Calculations with optB88-vdW in CP2K 2026.2 are used to search 9 crystals that contain germanium for a density of 3.739 g/cm³, within 0.100 g/cm³. One candidate is calculated at a time. The mean atomic mass of each candidate is already known and is listed below.

```
candidate      structure  mean atomic mass (u)
Ge3I5Br             P3m1                   104
SiGe            wurtzite                    50
Ba3GeS4            Pm-3m                    77
ZnGeS2              P4mm                    51
ZrTi2TaSi4Ge4       C222                    64
Ti3TaSi3Ge            Pm                    60
Ta3Si3Ge5C          P3m1                    84
SiGe                R-3m                    50
CdGe2I6            P-3m1                   113
```

Previous results for crystals that contain germanium suggest that a higher mean atomic mass is mostly accompanied by a higher density. The next candidate is chosen on this basis.

The initial candidate is CdGe2I6, which gives 4.971 g/cm³.

To lower the result, the next crystal has a lower mean atomic mass: Ta3Si3Ge5C, at 84 u. Its calculation gives 6.731 g/cm³.

Contrary to the rule of thumb, the result for Ta3Si3Ge5C is further from the target than before. This shows that the mean atomic mass is not all that matters, and the search goes on. With the result too high, a candidate with a lower mean atomic mass is selected, namely SiGe (wurtzite) at 50 u. It yields 3.772 g/cm³.

This is the crystal in question, and no further candidates are examined.